# Finding the biaxial strain in the (0001) plane that gives TaWMo2Se8 (P-6m2) a target volume per atom

Goal of this workflow: a volume per atom of 21.967 Å³ (within 0.100 Å³) for TaWMo2Se8 (P-6m2), reached by adjusting the biaxial strain in the (0001) plane. Each run is a rev-vdW-DF2 calculation in VASP. You can choose from -3, -1.5, 0, +1.5 and +3 %. Other settings cannot be run.

We start at 0 % and get 20.908 Å³.

Running +1.5 % next gives 21.407 Å³. This setting was chosen because the value was too low and stretching a crystal usually gives it more volume.

Going by a straight line through the two latest results, the target should be at roughly +3.2 %. So we take +3 %, the nearest available, and obtain 21.907 Å³.

The result falls within the tolerance, which completes the search.

The table below lists every run described above, in the order they were carried out.

| strain (%) | volume per atom (Å³) |
|---|---|
| 0 | 20.908 |
| 1.5 | 21.407 |
| 3 | 21.907 |